ZrSi4GeN8 (R3m): minimum direct gap as a function of biaxial strain in the (11-20) plane

A search was made for the biaxial strain in the (11-20) plane that brought the minimum direct gap of ZrSi4GeN8 (R3m) to 1.174 eV, within 0.002 eV, using calculations with PBEsol in SIESTA 5.4.2. The calculations used structures that had previously been relaxed with PBE. The calculations were restricted to -1, 0, +1 and +2 %, and no other settings were available.

A first calculation was carried out at -1 % and gave 1.179 eV.

Because the opening run sat at an extreme of the range and its result exceeded the target, the search continued from the one side left open. Setting +1 % was tried next and yielded 1.123 eV.

With the target enclosed by the runs at -1 % and +1 %, the next calculation was carried out at 0 % and yielded 1.174 eV.

The target was reached at 0 %, with a value of 1.174 eV. The search had taken three runs.

Every run mentioned above appears in the following table, arranged in the order of execution.

| strain (%) | minimum direct gap (eV) |
|---|---|
| -1 | 1.179 |
| 1 | 1.123 |
| 0 | 1.174 |